Target: a density of 1.7 g/cm³, within 0.1 g/cm³, for one of 9 crystals that contain chlorine. Calculations are done one at a time with PBE in the unnamed plane-wave code. Candidates with their known mean atomic mass:

| candidate | mean atomic mass (u) |
|---|---|
| Al5Cl2 (P6/mmm) | 29.40 |
| H3ClO (R3m) | 10.89 |
| Tl3ICl2 (Amm2) | 135.16 |
| Na3Cl2 (P-3m1) | 27.97 |
| Al4Cl (P6/mmm) | 28.68 |
| RbLa2Cl2 (P6/mmm) | 86.84 |
| Zn2In2Cl5 (Cmmm) | 59.74 |
| GeCl3 (ReO3 type) | 44.75 |
| Hf3B2Cl4 (Immm) | 77.65 |

Choice of candidate uses a trend from earlier results: among crystals that contain chlorine, those with a higher mean atomic mass mostly have a higher density. First candidate: GeCl3, with a density of 2.5 g/cm³. To bring the value down, H3ClO is chosen (mean atomic mass 10.89 u, lower). Result: 1.3 g/cm³. A straight line through the last two results puts the target at a mean atomic mass of about 22.18 u. Nearest among those left is Na3Cl2 (27.97 u), which gives 1.7 g/cm³. This is the crystal that was looked for, so the search stops here.